Finding the biaxial strain in the (100) plane at which TiSi3O8 (Cmmm) reaches a chosen band gap

Calculations with LDA in SIESTA are used to find out which biaxial strain in the (100) plane brings the band gap of TiSi3O8 (Cmmm) to 1.75 eV, to within 0.01 eV. Before these calculations, the crystal structures were relaxed with PBEsol, which is another method. No settings other than -2.4, -1.6, -0.8 and 0 % can be used in the calculations.

A first run is made at 0 %, and it gives 1.60 eV. Since the first result was too low and it came from the setting at the very end of the range, the search had to move in the only direction left. This led to -0.8 %, which gave 1.67 eV. Following a straight line through the last two points, the target should be reached at about -1.71 %. At -1.6 %, the closest setting available, the result is 1.75 eV. This is within the tolerance of the target, so the search ends here.